Screening crystals that contain manganese by volume per atom

Which of 14 crystals that contain manganese has a volume per atom of 12.0 Å³, to within 0.3 Å³? The volume per atom is calculated with PBE in VASP, one candidate at a time. The candidates, with their known mean atomic mass:

```
candidate      structure  mean atomic mass (u)
Nd3Mn8Sn4         P6_3mc                  89.8
Ca3Sc2Mn17Ge8       Amm2                  57.5
MnIn4Ni8Re3        Pm-3m                  96.4
Li2MnCr3O8        P6_3mc                  25.2
MnCrS4              Cmmm                  39.2
Mn2SbAsO6            R3m                  40.3
Lu5Mn2C7            Cmmm                  76.3
Mn3Co2Ni           P-3m1                  56.9
MnCuO2               P-1                  37.6
Ba3Mn4Ge16        I4/mmm                  78.0
MnFeAs             P-62m                  61.9
TmTa4Mn8          I4/mmm                 102.5
MnCu3             P4/mmm                  61.4
MnPtSiGe            P2_1                  87.7
```

Among crystals that contain manganese, a higher mean atomic mass has mostly gone with a larger volume per atom in earlier results. The search uses this as a guide, within crystals that contain manganese.

For MnCu3, the first candidate, the volume per atom is 12.6 Å³. That is too high, so next comes a crystal with a lower mean atomic mass: Mn3Co2Ni, at 56.9 u. It gives 12.0 Å³. This crystal is the one sought. The search is complete after two runs.